# Finding the strain along [100] under uniaxial stress that sets the uniaxial stress of NbCrN2 (P4/mmm)

This search finds the strain along [100] under uniaxial stress for which the uniaxial stress of NbCrN2 (P4/mmm) equals 6.56 GPa within 1.00 GPa. Calculations: PBEsol, VASP. The available settings are -3, -1.5, +1.5 and +3 %. No other settings can be run.

Starting at -3 % yields -12.71 GPa. The value so far is too low. Since more stretching needs more tensile stress, the next setting is -1.5 %. It gives -6.16 GPa. A linear estimate from the last two runs points to about +1.4 %. We run the nearest setting, +1.5 %, and get 5.86 GPa. That matches 6.56 GPa within the tolerance, and the search is done.

Below is the full list of runs, in the order they were made.

```
strain (%)  uniaxial stress (GPa)
-3                         -12.71
-1.5                        -6.16
1.5                          5.86
```